Search over biaxial strain in the (0001) plane for a target strain normal to the plane in CaZn2Sb2 (P-3m1)

Calculations with SevenNet-l3i5 in SevenNet are used to find the biaxial strain in the (0001) plane at which the strain normal to the plane of CaZn2Sb2 (P-3m1) equals -0.94 % to within 0.20 %. The available settings are limited to -2, -1, +1 and +2 %, and no runs are possible in between.

The initial calculation is made at -1 % and returns 1.00 %. The result so far is too high, and a crystal that is stretched in a plane usually gets thinner across it. On that basis the search continues with +1 %, which returns -0.97 %. The search ends here, since the result is close enough to the target. Total: two runs.